We wanted to find the thickness of a film with (11-20) faces at which CdTe (wurtzite) had a minimum direct gap of 1.75 eV, give or take 0.02 eV. For that we ran PBE in VASP 6.6.1. Only the settings 7, 9.3, 11.7 and 14 Å are admissible for the calculations.

The first run, at 9.3 Å, gave 1.58 eV.

The value was below the target, but a single point did not show the direction, so we tried 7 Å next and got 1.76 eV.

This result was close enough to the target of 1.75 eV, and the search ended after two runs.